For SrMg2N2 (P4mm), which share of Mg replaced by Cu brings the maximum gap near the Fermi level to 1.160 eV? We accept a result within 0.040 eV. Calculations are done with PBEsol+D3(BJ), using SIESTA. The atomic positions and cells were first relaxed with r2SCAN. Runs are possible only at 0, 8.33, 12.5 and 25 %.

We start at 8.33 %. The result is 0.754 eV. Too low. With one point the direction is unclear. A second run at 12.5 % gives 0.564 eV. Wrong direction. Next run: 0 %, on the other side. Result: 1.141 eV. This meets the target of 1.160 eV. The search took three runs.